Which of the crystals that contain tantalum reaches the wanted reflectance at 589 nm?

We search 10 crystals that contain tantalum for one with a reflectance at 589 nm of 51.9 %, within 2.0 %, and calculate each candidate in turn with PBEsol in VASP 6.6.1. The following table gives the band gap of the candidates, taken from earlier calculations.

| candidate | structure | band gap (eV) |
|---|---|---|
| Zr2TiTaN2 | Amm2 | 0.0 |
| Ba2TaBiO6 | C2/m | 2.4 |
| TaPt | CsCl type | 0.0 |
| Sr2TaAlO6 | Fm-3m | 3.6 |
| Ta2PdO6 | P4_2/mnm | 0.0 |
| TaTlF8 | Amm2 | 1.6 |
| Ta3NbAl12 | Im-3m | 0.0 |
| Ba2TaBiO6 | R-3 | 2.4 |
| TaNbIn2O8 | P2 | 3.4 |
| Y2TaNbO8 | P2 | 3.6 |

Earlier results for crystals that contain tantalum show that those with a larger band gap mostly have a lower reflectance at 589 nm. We use this to guide the choice.

Our first calculation, for TaNbIn2O8, yields 17.4 %.

The value falls short, and TaTlF8 (band gap 1.6 eV, which is smaller) comes next, giving 9.8 %.

TaTlF8 moves the result away from the target, which shows the limits of the band gap as a guide. We need a higher result, so we take Zr2TiTaN2, with a smaller band gap of 0.0 eV. The calculation gives 50.9 %.

Zr2TiTaN2 gives 50.9 % and so meets the target of 51.9 %.